The task is to find, among 9 crystals that contain gallium, one with a density of states at the Fermi level of 0.07 states/eV per atom ± 0.01 states/eV per atom. Candidates are calculated one after another with PBEsol in GPAW. Structural relaxation was not part of these runs. It had been done before, with PBE. Known values of the mean atomic mass for the candidates are as follows.

| candidate | structure | mean atomic mass (u) |
|---|---|---|
| GaGeBiSe4 | I-4m2 | 95.3 |
| GaCu2Ag3Pd2 | Pmmm | 91.7 |
| Al2Ga2AsN3 | Cm | 38.8 |
| Ga2Sb2AsN3 | Cm | 62.5 |
| Ga2In2AsN3 | Cm | 60.8 |
| GaCu7 | P2/m | 64.3 |
| GaNi2Cu2Ag3 | Pmmm | 79.7 |
| GaInGeSe4 | I-4m2 | 81.9 |
| TaGaB4 | Pmmm | 49.0 |

Among crystals that contain gallium, a higher mean atomic mass has mostly gone together with a higher density of states at the Fermi level in earlier results. The search uses this as a guide.

GaInGeSe4 is calculated first, and its density of states at the Fermi level is 0.35 states/eV per atom. Because the last result exceeds the target, Al2Ga2AsN3 is taken next for its lower mean atomic mass of 38.8 u. Its result is 0.07 states/eV per atom. This value satisfies the tolerance, and the search among the crystals stops with this one.